### Share of Al replaced by Ga as a means of setting the mean nearest-neighbour distance of YAl2N3 (Cmc2_1)

This entry records the search for the share of Al replaced by Ga at which the mean nearest-neighbour distance of YAl2N3 (Cmc2_1) reaches 1.9711 Å, within 0.0020 Å. Each run is a PBEsol calculation performed in VASP 6.6.1. Calculations are available only at the following settings: 0, 25, 50, 75 and 100 %.

The first run, at 0 %, gives 1.9469 Å.
At the extreme setting used first, the value was too low. This leaves only the settings on one side to be tried. The run at 25 % gives 1.9517 Å.
The change went the right way but fell short of the target. The setting is therefore moved further, to 50 %, where the result is 1.9565 Å.
Since the value approached the target without reaching it, the next setting, 100 %, lies further in the same direction. The result is 1.9947 Å.
The straight line defined by the last two runs meets the target at approximately 69 %. The next run is therefore made at 75 %, the nearest available setting, giving 1.9714 Å.
This is close enough to the target of 1.9711 Å to satisfy the tolerance. The search therefore ends, having required five runs.